Searching crystals of space group I-42d for a wanted density

This entry records a search among 10 crystals of space group I-42d for a density of 5.3 g/cm³, within 0.1 g/cm³. I run HSE06 in VASP 6.6.1 for one candidate at a time. The candidates and their mean atomic masses, which are already known:

```
candidate,mean atomic mass (u)
Ga2SiS,49.9
ZnP2C,34.8
ZnBeSe2,58.1
ZnBeO2,26.6
MgHgSe2,95.7
ZnGeAs2,72.0
InCuTe2,108.4
MgSnAs2,73.2
ZnBeS2,34.6
SiS2,30.7
```

The choice is guided by earlier results for crystals of space group I-42d, where a higher mean atomic mass has mostly come with a higher density.

The first candidate is ZnP2C, and its density comes out as 2.3 g/cm³. The result is too low. Next is MgHgSe2, whose mean atomic mass is higher at 95.7 u, and it gives 5.7 g/cm³. That is too high, so I take a crystal with a lower mean atomic mass: ZnGeAs2, with 72.0 u. It gives 5.3 g/cm³. This is the crystal I was looking for.